The task is to find, among 9 films that contain magnesium, a crystal whose ionisation energy is 8.814 eV within 0.100 eV. Each candidate is calculated in turn with PBEsol, using the unnamed code. Before the search, the band gap of each candidate is known from previous calculations, as listed below.

\begin{tabular}{lrrr}
\hline
candidate & crystal structure & film & band gap (eV) \\
\hline
MgCdTe2(11-20) & P3m1 & 11.4 Å & 1.92 \\
Mg2C(111) & antifluorite & 18.8 Å & 0.87 \\
MgNb2S4(100) & Pnnm & 5.7 Å & 0.42 \\
Mg2CdHgTe4(11-20) & P3m1 & 6.9 Å & 1.86 \\
Mg3N2(10-10) & P6\_3/mmc & 9.0 Å & 0.32 \\
MgTiO3(11-20) & R3c & 7.6 Å & 3.07 \\
Mg2Cd2HgTeSe4(100) & C2 & 9.7 Å & 1.11 \\
MgH2(001) & rutile & 18.0 Å & 3.22 \\
MgF2(110) & rutile & 16.4 Å & 5.93 \\
\hline
\end{tabular}

For films that contain magnesium, earlier results link band gap and ionisation energy: where the band gap is larger, the ionisation energy is mostly higher. This trend guides the choice. We start with Mg2Cd2HgTeSe4(100) and obtain 5.857 eV. This is too low, so the next candidate has a larger band gap: MgH2(001), at 3.22 eV. It gives 5.353 eV. The rule of thumb fails for MgH2(001), whose result moved away from the target. The band gap is therefore not the only thing that counts. To bring the result up, we pick a crystal with a larger band gap, namely MgF2(110) (5.93 eV), and obtain 8.853 eV. The match is within the tolerance, so the search over crystals is complete.